For Mg2Zn3O5 (R3m), I need the pressure that brings the lattice parameter c to 40.3263 Å, within 0.0500 Å. The runs use vdW-DF2 in SIESTA. Runs are possible at 0, 2, 4, 6 and 8 GPa only.

Starting point 0 GPa. Result: 40.4492 Å. So far the result is too high. I know that pressure usually shortens the lattice parameters. That points to 2 GPa, and there I got 40.2196 Å. No setting meets the tolerance. The target lies between the results of 0 GPa and 2 GPa, but neither is close enough. The closer one is 2 GPa, with 40.2196 Å. A straight line between the two results reaches 40.3263 Å at about 1.1 GPa.